### A target maximum zone-centre phonon frequency without LO shift among crystals of two elements

This search looks for a maximum zone-centre phonon frequency without LO shift of 658.5 cm⁻¹, within 20.0 cm⁻¹, among 11 crystals of two elements. Each candidate is calculated in turn with PBE+D3 in Quantum ESPRESSO. Known values of the volume per atom, from earlier calculations, are listed for each candidate in the table.

| candidate | volume per atom (Å³) |
|---|---|
| BN (zinc blende) | 5.90 |
| InN (zinc blende) | 15.74 |
| AlP (wurtzite) | 20.55 |
| InN (rock salt) | 12.72 |
| MgBr2 (CdI2 type) | 26.99 |
| AlN (P6_3/mmc) | 9.84 |
| GaN (zinc blende) | 11.57 |
| AlN (zinc blende) | 10.54 |
| LiCl (wurtzite) | 19.98 |
| LiCl (rock salt) | 16.42 |
| LiAl3 (Cu3Au type) | 15.79 |

In earlier results for crystals of two elements, a larger volume per atom usually accompanies a lower maximum zone-centre phonon frequency without LO shift. Candidates are chosen with this in mind.

The first candidate is LiCl (rock salt). Its maximum zone-centre phonon frequency without LO shift comes out as 182.7 cm⁻¹. Since the value is below the target, we try BN, with a smaller volume per atom of 5.90 Å³. This gives 1037.5 cm⁻¹. A straight line through the last two results puts the target at a volume per atom of about 10.56 Å³. Among the remaining candidates, AlN (zinc blende) comes nearest, at 10.54 Å³. It gives 650.2 cm⁻¹. With this result inside the tolerance, the search identifies this crystal and stops.